Biaxial strain in the (010) plane and the mean nearest-neighbour distance of MnNiB2P2 (Pm)

Calculations with PBEsol in the unnamed code show at which biaxial strain in the (010) plane the mean nearest-neighbour distance of MnNiB2P2 (Pm) comes to 2.000 Å, within 0.002 Å. The calculations can be done at -2.4, -1.2, 0, +1.2 and +2.4 % only.

A first run at +2.4 % gives 2.026 Å.
The value so far is too high. It is known that stretching a crystal usually moves its atoms apart. The next run therefore used 0 % and gave 2.007 Å.
The last two runs define a straight line. It meets the target near -0.9 %. The nearest setting we can use is -1.2 %, which gives 1.999 Å.
The value falls within the tolerance. The search took three runs in all.